# Which biaxial strain in the (001) plane gives the wanted volume per atom for Cr2WMoN4 (Pmm2)

The volume per atom of Cr2WMoN4 (Pmm2) should come to 9.488 Å³, within 0.020 Å³. The question is which biaxial strain in the (001) plane achieves this. Runs with SevenNet-0 in SevenNet are used to find out. The search is limited to -1.5, -0.75, 0, +0.75 and +1.5 %. Runs cannot be made at any other setting.

The first run is at -1.5 %. It gives 9.335 Å³. The value so far is too low. It is known that stretching a crystal usually gives it more volume. The next setting is therefore -0.75 %. It gives 9.406 Å³. The last two runs suggest, on a straight line, a setting of about +0.12 %. The nearest available one is 0 %. At 0 %, the value is 9.486 Å³. That is close enough to 9.488 Å³. No further runs are needed.